## Locating a target surface energy among films with (010) faces that contain tungsten

We want to find, among 14 films with (010) faces that contain tungsten, one whose surface energy is 3.012 J/m² to within 0.080 J/m². Each candidate is calculated in turn with PET-OMAD-S in UPET 0.3.1. The following table gives the mean nearest-neighbour distance of the candidates, as found in earlier calculations.

\begin{tabular}{lrrr}
\hline
candidate & crystal structure & film & mean nearest-neighbour distance (Å) \\
\hline
TaW(010) & Cmmm & 9.2 Å & 2.71 \\
AlWO4(010) & P2\_1/c & 9.0 Å & 1.86 \\
Ta5WC6(010) & Cmmm & 6.7 Å & 2.15 \\
WMoSi4(010) & Cmmm & 15.6 Å & 2.56 \\
NbW(010) & Cmme & 4.5 Å & 2.63 \\
IrWO4(010) & Cmmm & 10.0 Å & 1.95 \\
WMo(010) & Cmmm & 8.9 Å & 2.65 \\
ZrWSi2Ge2(010) & Amm2 & 9.5 Å & 2.63 \\
TiW3(010) & Cmmm & 9.0 Å & 2.68 \\
Ta2WMoSi8(010) & Cmm2 & 4.0 Å & 2.54 \\
TiWSi2(010) & P-6m2 & 5.9 Å & 2.48 \\
TiWSi4(010) & Amm2 & 10.0 Å & 2.52 \\
NbWO4(010) & Cmmm & 7.1 Å & 1.95 \\
W3Si4Ge2(010) & Fmm2 & 20.8 Å & 2.57 \\
\hline
\end{tabular}

The choice is guided by a trend seen in earlier results for films with (010) faces that contain tungsten: a larger mean nearest-neighbour distance mostly comes with a higher surface energy.

We begin with TiWSi2(010), which gives 2.230 J/m².

The result is too low. Following the rule of thumb, we pick TaW(010), which has a larger mean nearest-neighbour distance of 2.71 Å, and obtain 2.962 J/m².

It matches the target of 3.012 J/m², and the search stops with this crystal.